This search covers 12 crystals of space group C2/m. The target is a mean nearest-neighbour distance of 2.286 Å, within 0.020 Å, calculated with CHGNet 0.3.0 in the chgnet package for one candidate at a time.

For all candidates the mean atomic mass is known in advance, as listed here.

```
candidate  mean atomic mass (u)
Sc2Si2O7                     23
Ti3SiO8                      25
TaAlO4                       45
MgZnSiO4                     26
Zr3SiO8                      36
In2Ni3Bi2                   118
TaV3O8                       38
Na2IrO3                      48
Gd2O3                        72
Hf3SiO8                      58
Ti2VCN2                      31
Sc4AlInN6                    34
```

Previous calculations on crystals of space group C2/m show a tendency for the mean nearest-neighbour distance to be larger when the mean atomic mass is higher, and this informs the selection.

For the first candidate, TaV3O8, the mean nearest-neighbour distance is found to be 1.956 Å.

As the value is below the target, Hf3SiO8 is tried next, having a higher mean atomic mass (58 u). It yields 1.923 Å.

Against the rule of thumb, Hf3SiO8 lies further from the target. Other factors besides the mean atomic mass evidently play a part, and the search goes on. Since the result is too low, In2Ni3Bi2 is chosen next for its higher mean atomic mass of 118 u. The result is 2.647 Å.

Since the result is too high, Gd2O3 is chosen next for its lower mean atomic mass of 72 u. The result is 2.285 Å.

The crystal therefore meets the requirement, and the search stops after four runs.